### Search among crystals with the fluorite structure for a given elastic constant C12

I searched 8 crystals with the fluorite structure for an elastic constant C12 of 45 GPa within 2 GPa. The elastic constant C12 of each candidate was computed individually with optB88-vdW in SIESTA. Earlier calculations provide the following values of the mean nearest-neighbour distance for the candidates.

| candidate | mean nearest-neighbour distance (Å) |
|---|---|
| PbF2 | 2.593 |
| CoSi2 | 2.337 |
| CdF2 | 2.364 |
| ZrS2 | 2.715 |
| ZrO2 | 2.217 |
| SrF2 | 2.525 |
| HgF2 | 2.430 |
| ZrSe2 | 2.864 |

In earlier results for crystals with the fluorite structure, those with a larger mean nearest-neighbour distance mostly had a lower elastic constant C12. I relied on this when choosing the next candidate. I began with CdF2, which gave 63 GPa. The value was too high. SrF2 has a larger mean nearest-neighbour distance (2.525 Å) and gave 46 GPa. That places the crystal within the tolerance, and the search among the candidates ended there.